For Mg3Sb2 (P-3m1), the share of Sb replaced by Bi giving a volume per atom of 26.87 Å³ within 0.10 Å³ is sought through PET-OMAD-S calculations in UPET. We considered exclusively the values 0, 25, 50, 75 and 100 %.

At 50 %, the initial calculation yields 26.60 Å³. Below target after one run, the search continues at 75 %, with a result of 27.08 Å³. Between the adjacent settings 50 % and 75 %, the results enclose the target of 26.87 Å³. Neither lies within the tolerance, however. The best available setting is 75 %, giving 27.08 Å³. A linear estimate puts the target at roughly 64 %.